Matching a target band gap within a set of crystals of 5 elements

The task is to find, among 15 crystals of 5 elements, a crystal with a band gap of 2.3 eV, within 0.1 eV. Each candidate is calculated in turn with HSE06 in VASP 6.6.1. Before these calculations, all structures had been relaxed with PBEsol.

The candidates and their mean atomic mass, which is known in advance, are as follows.

| candidate | structure | mean atomic mass (u) |
|---|---|---|
| Y6AlGaCd2S14 | P3 | 54 |
| LuScTaNbO8 | P2 | 52 |
| CsKInAgCl6 | F-43m | 61 |
| YScSi3N4O3 | Cmm2 | 27 |
| Zn2Be3CdTe3Se3 | P31m | 74 |
| In8CdHgSb8Se2 | Cm | 118 |
| CaScBiTe2Se2 | P2/m | 101 |
| Sc2Al2GaInN6 | C2 | 34 |
| CaZrTiPbO6 | P4mm | 48 |
| Al2GaInSb2As2 | Fmm2 | 79 |
| SrCaTiSnO6 | P4mm | 39 |
| YSc4AlIn2N8 | Pm | 40 |
| Al4Ga2Sb3As2P | Pm | 66 |
| Sc4Al2GaInN8 | Cmmm | 33 |
| ZrHfSiGeS2 | Pmm2 | 72 |

Earlier results for crystals of 5 elements show that those with a higher mean atomic mass mostly have a smaller band gap. We use this to guide the choice. We start with Al4Ga2Sb3As2P, whose band gap comes out as 1.1 eV. That is too low, so the next candidate should have a lower mean atomic mass: CaZrTiPbO6, with 48 u. It gives 3.3 eV. A straight line through the last two results puts the target at a mean atomic mass of about 56 u. Of the crystals left, Y6AlGaCd2S14 comes nearest, at 54 u, and gives 3.2 eV. Too high. We move to CsKInAgCl6, whose mean atomic mass is higher at 61 u, and get 2.3 eV. That matches the target of 2.3 eV, so this is the crystal we were looking for, found after four runs.